We searched 11 crystals of space group Immm for a crystal whose band gap equals 9.904 eV to within 0.200 eV, calculating one candidate at a time with PBE0@PBE in GPAW 26.7.0. Structural relaxation had been carried out beforehand with PBEsol, and those structures were used without change. For all candidates, the mean atomic mass had been determined previously. The values are listed below.

| candidate | mean atomic mass (u) |
|---|---|
| YIn2N3 | 60.09 |
| Li2PdO2 | 30.46 |
| Si3GeO8 | 23.74 |
| Hf2SiSnO8 | 52.65 |
| Na9Sb2P | 40.12 |
| MgPb2Se2S | 104.78 |
| Zr2HfO6 | 50.77 |
| Si3SnO8 | 27.58 |
| ZrHf2SnO8 | 57.91 |
| Ca2MgF6 | 24.27 |
| HfGe3O8 | 43.70 |

Earlier results for crystals of space group Immm showed that those with a higher mean atomic mass mostly had a smaller band gap. This guided the choice of candidates. The initial candidate, Hf2SiSnO8, gave a band gap of 4.673 eV. The next candidate, Ca2MgF6, was chosen for its lower mean atomic mass of 24.27 u, because the previous value was too low. It gave 9.796 eV. This crystal was therefore the one sought, and the search ended.